# A search over the strain along [1-100] under uniaxial stress for a wanted transverse strain of GdScTe2 (R-3m)

The aim of this experiment is to find the strain along [1-100] under uniaxial stress at which GdScTe2 (R-3m) has a transverse strain of 0.3 %, with a tolerance of 0.1 %. The runs use PET-OMat-S in UPET 0.3.1. The possible settings for a run are limited to -1.6, -0.8, +0.8 and +1.6 %, so the answer has to be found among these values.

We begin at -1.6 %, which yields 0.7 %. Because a crystal that is stretched in one direction usually shrinks across it, a result that is too high tells us which side to search next. The protocol takes +0.8 % and obtains -0.3 %.

Assuming a straight-line dependence through the last two runs, the target would be met at about -0.64 %. At -0.8 %, the nearest available setting, the result is 0.3 %. This value satisfies the tolerance, so the protocol stops at this point.